# Finding the biaxial strain in the (0001) plane that gives ScInCdO4 (R3m) a chosen volume per atom

At which biaxial strain in the (0001) plane does the volume per atom of ScInCdO4 (R3m) reach 14.22 Å³, within 0.02 Å³? We answer this with calculations using SevenNet-l3i5+D3(BJ) in SevenNet. Only a fixed set of settings is available. These are 0, +0.8, +1.6 and +2.4 %.

A first run at 0 % gives 13.96 Å³. The result so far is too low. We know that stretching a crystal usually gives it more volume. So the next run uses +0.8 %. It gives 14.09 Å³. Draw a straight line through the last two results. It meets the target near +1.60 %. The closest setting we can use is +1.6 %, which gives 14.22 Å³. This value is close enough to the target. No further runs are needed.

All runs just described are gathered in the table below. Read it from top to bottom to follow the order of the work.

| strain (%) | volume per atom (Å³) |
|---|---|
| 0 | 13.96 |
| 0.8 | 14.09 |
| 1.6 | 14.22 |